Pressure as a control on the mean nearest-neighbour distance of WMoSe6 (Pmma)

We sought the pressure at which the mean nearest-neighbour distance of WMoSe6 (Pmma) reached 2.3500 Å to within 0.0006 Å, using MACE-MPA-0+D3(BJ) calculations in MACE 0.3.16. Runs were possible only at 0, 0.5, 1 and 2 GPa.

We started at 0 GPa, which gave 2.3564 Å. So far the value had been too high. As pressure usually brings the atoms closer together, the search continued at 1 GPa, where the result was 2.3503 Å. This met the target of 2.3500 Å within the tolerance after two runs in total.